### Finding a crystal with a specified formation energy among crystals that contain zirconium

We screen 11 crystals that contain zirconium for a formation energy of −1.1453 eV/atom, with a tolerance of 0.1000 eV/atom. Each calculation uses r2SCAN in VASP and treats a single candidate. Earlier calculations give the mean nearest-neighbour distance of each candidate, as listed below.

| candidate | structure | mean nearest-neighbour distance (Å) |
|---|---|---|
| ZrHfN2 | P3m1 | 2.25 |
| Zr3GeSn2 | Cm | 2.82 |
| ZrHfO4 | Pmn2_1 | 2.09 |
| ZrTiW12 | Cmmm | 2.73 |
| ZrHfSiGe | Pmmm | 2.72 |
| ZrHf2AsC | R3m | 2.46 |
| CaZr2PbO6 | Pmm2 | 2.11 |
| Zr2Hf2TaNbN6 | Amm2 | 2.20 |
| KZrTiBiO6 | Cm | 2.01 |
| Zr2HfSiN4 | Pmm2 | 2.11 |
| Zr2Si3C5 | P3m1 | 1.96 |

Previous results on crystals that contain zirconium indicate that the formation energy is mostly higher where the mean nearest-neighbour distance is larger. The search relies on this trend.

The first candidate is ZrHfSiGe. Its formation energy comes out as −0.5317 eV/atom. Since the value is above the target, we try ZrHf2AsC, with a smaller mean nearest-neighbour distance of 2.46 Å. This gives −0.7648 eV/atom. The last two results define a straight line. It meets the target at a mean nearest-neighbour distance of roughly 2.04 Å. We take KZrTiBiO6 (2.01 Å), the nearest candidate left, and obtain −2.6858 eV/atom. The result is too low. We therefore pick a crystal with a larger mean nearest-neighbour distance: ZrHfN2, at 2.25 Å. It gives −1.9970 eV/atom. A total of four runs did not yield the wanted crystal. The search rule, together with these results, points to a mean nearest-neighbour distance between 2.25 Å and 2.46 Å. None of the untried candidates has a mean nearest-neighbour distance within these bounds. The result closest to the target was that of ZrHf2AsC, at −0.7648 eV/atom.